## Finding the pressure at which Na4SiGeO6 (Cm) reaches a given minimum direct gap

The minimum direct gap of Na4SiGeO6 (Cm) depends on the pressure. We seek the setting that gives 3.977 eV, within 0.030 eV, using calculations with PBE+D3(BJ) in SIESTA 5.4.2. The crystal structures used here had previously been relaxed with PBE. Runs may be carried out at 0, 3, 6 and 9 GPa, and at no other settings.

The calculation at 0 GPa, our starting point, gives 3.515 eV. The first run was placed at one end of the range of settings, and its result came out too low. Only settings on one side are left to try, so the search moves to 6 GPa, which gives 3.906 eV. The last step went in the right direction but not far enough, so we go further, to 9 GPa. This gives 4.068 eV. The search ends without a suitable setting. The results for 6 GPa and 9 GPa, which are adjacent settings, lie on either side of 3.977 eV, yet neither is within the tolerance. Of the two, 6 GPa comes closest, giving 3.906 eV. Interpolating linearly between them, one would reach the target at about 7.3 GPa.

For reference, the table below lists every run described above, in the order in which it was made.

| pressure (GPa) | minimum direct gap (eV) |
|---|---|
| 0 | 3.515 |
| 6 | 3.906 |
| 9 | 4.068 |